Among 16 crystals of three elements, the one with a density of 10.42 g/cm³, within 0.30 g/cm³, is sought. The density is calculated with PET-MAD-S 1.6 in UPET for one candidate at a time.

The candidates are listed below together with their mean atomic mass, which is known beforehand.

| candidate | mean atomic mass (u) |
|---|---|
| ScAlAs2 (P3m1) | 55 |
| MoSnS4 (Imma) | 57 |
| Al3Ga5N8 (Cm) | 34 |
| YAuPb (half-Heusler) | 164 |
| TiCuS2 (P-3m1) | 44 |
| BaLiBi (P-6m2) | 118 |
| Al4As3P (Amm2) | 45 |
| LiNiO2 (I4_1/amd) | 24 |
| Ta3AlC2 (P6_3/mmc) | 99 |
| Y2Sc5N7 (R-3m) | 36 |
| Hg2TeS (R3m) | 140 |
| LaPt2Si (R-3m) | 139 |
| Cd4Se3S (P-43m) | 90 |
| TiSiGe (F222) | 50 |
| CoAgO2 (P6_3/mmc) | 50 |
| La3Ni4Si4 (Immm) | 69 |

The choice of candidates is guided by earlier results for crystals of three elements, in which a higher mean atomic mass mostly goes with a higher density. The search starts with ScAlAs2, which gives 3.59 g/cm³. A higher mean atomic mass is sought in the next candidate because the last result lies below the target. This leads to Hg2TeS, with 140 u, which gives 7.58 g/cm³. The last result falls short of the target. A candidate with a higher mean atomic mass is therefore calculated: YAuPb (164 u), which yields 10.41 g/cm³. The target is thereby met within the tolerance, and this crystal is taken as the one looked for.